We calculate the density of 14 crystals with the cubic Laves structure that contain tantalum with PBE in VASP, one candidate at a time, until one comes within 0.40 g/cm³ of 11.61 g/cm³.

For every candidate the mean atomic mass is known in advance, as shown here.

| candidate | mean atomic mass (u) |
|---|---|
| Ca2Ta | 87.04 |
| Ta2Cr | 137.97 |
| Ta2Tl | 188.76 |
| TaSi2 | 79.04 |
| Zr2Ta | 121.13 |
| Ta2Ga | 143.87 |
| Ta2Cu | 141.82 |
| K2Ta | 86.38 |
| Tm2Ta | 172.94 |
| Ta2Au | 186.29 |
| Ta2Mo | 152.62 |
| Ta2Ag | 156.59 |
| TiTa2 | 136.59 |
| CaTa2 | 133.99 |

For crystals with the cubic Laves structure that contain tantalum, earlier calculations suggest that mean atomic mass and density tend to rise together. The choice of the next candidate follows this trend.

First up is Ta2Au. The calculation gives a density of 16.39 g/cm³. Above target. Going to a lower mean atomic mass, we calculate TiTa2 (136.59 u) and get 11.87 g/cm³. This crystal meets the target within the tolerance. The search took two runs in total.